The goal is the biaxial strain in the (0001) plane that brings the band gap of Si3SnC4 (P3m1) to 1.072 eV, within 0.030 eV. We calculate with PBEsol in the unnamed code. A run is possible at -3, -1.5, 0, +1.5 and +3 %, and at no setting in between or beyond.

Starting at 0 %, the calculation gives 0.982 eV. That is too low, and one run does not show which way to go, so a second run follows at -1.5 %. It gives 0.775 eV. The last step goes the wrong way, so the next run moves to the other side, at +1.5 %. It gives 1.154 eV. Between 0 % and +1.5 % the result passes the target of 1.072 eV, but both values stay outside the tolerance and no further setting is available. The best result is 1.154 eV, at +1.5 %. A straight line through the two results reaches the target at about +0.8 %.